## Setting the density of states near the Fermi level of Pd (fcc) by varying the biaxial strain in the (110) plane

We determine the biaxial strain in the (110) plane at which Pd (fcc) has a density of states near the Fermi level of 2.153 states/eV per atom. The tolerance is 0.010 states/eV per atom. Calculations use PBE as implemented in Quantum ESPRESSO 7.5. Calculations are available only at -3, -2, -1 and 0 %.

We start at 0 %. This gives 2.261 states/eV per atom.

At the edge of the available range, the first setting gives a value above the target. The search is thus restricted to one side. Setting -2 % is tried next and yields 2.152 states/eV per atom.

With this result inside the tolerance, the search stops.